For 11 crystals that contain aluminium, the question is which one reaches an effective hole mass of 0.192 mₑ within 0.020 mₑ. One candidate after another is calculated with PBE+D3(BJ), using CP2K. Before these calculations, all structures had been relaxed using PBE.

Values of the minimum direct gap, taken from earlier calculations, are shown for every candidate in the table.

| candidate | structure | minimum direct gap (eV) |
|---|---|---|
| Ba3AlAs3 | Cmce | 0.717 |
| Al8GaInP10 | Cm | 1.556 |
| LaLuAl2O6 | R32 | 5.156 |
| Al3In2As3P2 | Cm | 1.069 |
| Al5GaP6 | Cm | 2.031 |
| Al2GaInS6 | R3 | 1.328 |
| AlGa6InP8 | Pm | 1.284 |
| Al3In2As5 | C2 | 0.828 |
| AlGa3In3P7 | R3m | 0.671 |
| Al2Ga6P7N | Pm | 0.737 |
| Al6GaAs7 | R3m | 1.209 |

Among crystals that contain aluminium, a larger minimum direct gap has mostly gone with a larger effective hole mass in earlier results. The choice of candidate follows this.

For the first candidate, Al6GaAs7, the effective hole mass comes out as 0.215 mₑ.

Because the last result is too high, Al3In2As3P2 is chosen next for its smaller minimum direct gap, 1.069 eV. It yields 0.200 mₑ.

This crystal is therefore the one sought, and the search ends.